Target: a lattice thermal conductivity at 300 K of 13.18 W/(m K), within 0.70 W/(m K). Candidates: 13 crystals that contain antimony. Method: PBEsol in the unnamed code, one candidate at a time.

The table lists the Debye temperature of each candidate from earlier calculations.

| candidate | structure | elastic Debye temperature (K) |
|---|---|---|
| Al3GaInSb5 | R3m | 254.1 |
| Al7Sb6As | R3m | 290.8 |
| In6Sb2AsP3 | P3m1 | 231.9 |
| Ga4In3Sb7 | R3m | 218.9 |
| Al6SbAs4P | P3m1 | 368.3 |
| In7Sb2As4P | R3m | 221.2 |
| AlGa2In2Sb5 | R3m | 224.9 |
| Ga3In2Sb5 | I-4m2 | 223.6 |
| AlGaIn2Sb4 | R3m | 220.8 |
| In7Sb6As | R3m | 198.0 |
| GaAlSb2 | Pmn2_1 | 265.8 |
| AlIn5Sb3As3 | P3m1 | 220.7 |
| Ga7Sb6As | R3m | 261.6 |

In earlier results for crystals that contain antimony, the Debye temperature and the lattice thermal conductivity at 300 K mostly rise together. A higher Debye temperature points to a higher lattice thermal conductivity at 300 K. This guides the search. We start with In7Sb6As. It gives 8.29 W/(m K). This falls short. The next candidate, AlGa2In2Sb5, has a higher Debye temperature of 224.9 K. Its result is 10.31 W/(m K). Linear estimate: a Debye temperature of about 263.1 K. Nearest remaining candidate: Ga7Sb6As (261.6 K). Result: 17.81 W/(m K). The last two results give a linear estimate: a Debye temperature of about 238.9 K. Of the candidates left, In6Sb2AsP3 is closest, at 231.9 K. It gives 8.34 W/(m K). A linear estimate from the last two results gives a Debye temperature of about 247.1 K. The closest remaining candidate is Al3GaInSb5, at 254.1 K. The result is 12.97 W/(m K). This crystal is the match. The search took five runs.